## Biaxial strain in the (001) plane as a handle on the minimum direct gap of Lu2Si2O7 (C2/m)

The goal is to find the biaxial strain in the (001) plane at which the minimum direct gap for Lu2Si2O7 (C2/m) comes to 5.17 eV, within 0.02 eV. I ran SCAN calculations in VASP 6.6.1 at several settings. Structural relaxation was done separately, with PBE, before any of these values were calculated. For reference, the setup only allows runs at 0, +1, +2 and +3 %.

At 0 %, the first calculation comes out at 5.27 eV. Since the first run used an extreme setting and its value was too high, the search can only move one way from there. The next run, with +2 %, gave 5.05 eV.

A straight line through the last two runs hits the target at about +0.9 %. The nearest setting available is +1 %, which gives 5.16 eV. That's within the tolerance, so the search is done.